We look for a crystal with a change in volume per atom of -0.61 %, within 0.10 %, among 13 vanadium-doped crystals that contain oxygen. Each candidate is calculated separately with PBE, using Quantum ESPRESSO. The table below gives the distance to the site's neighbours of each candidate, taken from earlier calculations.

```
candidate  crystal structure                     defect  mean distance to neighbours (Å)
Zr3HfO8                 Immm  V-doped, cell of 24 atoms                             2.01
NbSi2BiO8              I-4m2  V-doped, cell of 36 atoms                             1.75
HfSi2SnO8              I-4m2  V-doped, cell of 48 atoms                             2.13
HfGeO4                I4_1/a  V-doped, cell of 24 atoms                             2.13
LiMnCoO4                Imma  V-doped, cell of 28 atoms                             1.94
ZrTiO4                Pmn2_1  V-doped, cell of 24 atoms                             1.90
Ba2HfTiO6             P4/mmm  V-doped, cell of 40 atoms                             2.00
TiSiO4                  Pnc2  V-doped, cell of 24 atoms                             1.94
W3MoO12                 Pmm2  V-doped, cell of 32 atoms                             1.83
Zr2HfSiO8               Cmmm  V-doped, cell of 48 atoms                             2.00
SrZrO3      cubic perovskite  V-doped, cell of 40 atoms                             1.98
MgTiO3                   R-3  V-doped, cell of 40 atoms                             1.85
Zr2HfTiO8              I-42m  V-doped, cell of 48 atoms                             1.83
```

Among vanadium-doped crystals that contain oxygen, a larger distance to the site's neighbours has mostly gone together with a smaller change in volume per atom in earlier results, and the search uses this as a guide.

The first candidate is V-doped SrZrO3, and its change in volume per atom comes out as -2.41 %. To raise the value toward the target, we move to a smaller distance to the site's neighbours with V-doped W3MoO12, whose distance to the site's neighbours is 1.83 Å. Its result is -0.25 %. A straight line through the last two results puts the target at a distance to the site's neighbours of about 1.85 Å. Of the crystals left, V-doped MgTiO3 comes nearest (1.85 Å), and it gives -0.36 %. The value is above the target. The next candidate therefore has a larger distance to the site's neighbours: V-doped ZrTiO4, at 1.90 Å, gives -0.66 %. This crystal meets the requirement, and the search is complete after four runs.